### Picking out a crystal with the right formation energy from crystals of space group Immm

The task is to pick, from 11 crystals of space group Immm, a crystal whose formation energy is -0.942 eV/atom, give or take 0.060 eV/atom. Each candidate is calculated in turn with PBE, using GPAW.

Here are the candidates together with their volumes per atom, taken from earlier calculations.

```
candidate,volume per atom (Å³)
HfMoGe2,17.3
HfVB4,9.0
TaNb2C3,11.2
AlSb,23.2
Ru2MoSi6,13.5
GePb3O8,13.4
SiGe2SnO8,10.1
Sc2AlN3,10.5
Cd3Se2S,22.5
Zr2InN3,12.5
YSc2N3,12.5
```

Earlier calculations on crystals of space group Immm show a trend that guides our choice: crystals of this kind with a larger volume per atom mostly have a higher formation energy. Our first choice is YSc2N3, and the calculation gives -1.795 eV/atom. Too low. So the next pick has a larger volume per atom. HfMoGe2, with 17.3 Å³, gives -0.180 eV/atom. The last two results define a straight line, and that line meets the target at a volume per atom of about 15.0 Å³. Of the remaining candidates, Ru2MoSi6, with 13.5 Å³, is the best match. It gives -0.340 eV/atom. Since the value exceeds the target, the next candidate should have a smaller volume per atom. The calculation for GePb3O8, whose volume per atom is 13.4 Å³, gives -0.967 eV/atom. This matches the target of -0.942 eV/atom, so this crystal is the one we were looking for. The search took four runs.